**Finding the share of Se replaced by S at which WMoSe4 (single layer) reaches a target lattice parameter a**

Here is how I found the share of Se replaced by S at which WMoSe4 (single layer) has a lattice parameter a of 3.283 Å, to within 0.004 Å. All runs were done with GFN1-xTB in tblite. I should add that I can only run the calculations at 0, 37.5, 62.5, 75 and 100 % and at nothing in between.

The first setting was 75 %, with a result of 3.252 Å. The value was too low. A single run says nothing about the direction, so the second run went to 62.5 %, where the result was 3.260 Å. A straight line through the last two runs reaches the target at about 27 %, and the nearest setting available is 37.5 %, which gave 3.282 Å. Since this lies within the tolerance, the search was complete after three runs.